Among 13 crystals that contain iridium, we look for a density of states near the Fermi level of 0.43 states/eV per atom, within 0.03 states/eV per atom. The density of states near the Fermi level of each candidate is calculated in turn, with WC in FLEUR. The structures used here had already been relaxed with another method, r2SCAN. We do know one thing in advance: the mean atomic mass of each candidate, listed below.

| candidate | structure | mean atomic mass (u) |
|---|---|---|
| HfNiIr2Si4 | Pm | 91.75 |
| AgIr | Cmmm | 150.05 |
| PtIr | Cmmm | 193.65 |
| Ba2IrO4 | I4/mmm | 75.84 |
| YIr5 | P6/mmm | 175.00 |
| Al4CuIr5 | P4/mmm | 113.26 |
| IrRu | P-3m1 | 146.64 |
| TiIr7 | Fm-3m | 174.18 |
| TiAl5Ir | P4/mmm | 53.57 |
| In2CuIr | P4/mmm | 121.35 |
| HfNbIr6 | Fm-3m | 178.09 |
| Ti5Ir3 | P4/mmm | 102.00 |
| NiIr | Cmmm | 125.46 |

Earlier results for crystals that contain iridium suggest a trend: a higher mean atomic mass usually comes with a higher density of states near the Fermi level. The choice of candidates follows this trend.

Our first calculation is for YIr5, with a result of 1.27 states/eV per atom. Too high. We therefore choose HfNiIr2Si4, with a lower mean atomic mass of 91.75 u, and obtain 0.48 states/eV per atom. Drawing a straight line through the two latest results, we expect the target at a mean atomic mass of about 86.48 u. We take Ba2IrO4, at 75.84 u, and obtain 0.54 states/eV per atom. Here the rule of thumb fails: Ba2IrO4 takes us further from the target. The mean atomic mass alone does not decide the result, but we continue. Since we are above the target, we move to a lower mean atomic mass. The candidate is TiAl5Ir (53.57 u), and it gives 0.44 states/eV per atom. This crystal meets the target of 0.43 states/eV per atom within the tolerance, so it is the one we were looking for. The search took four runs.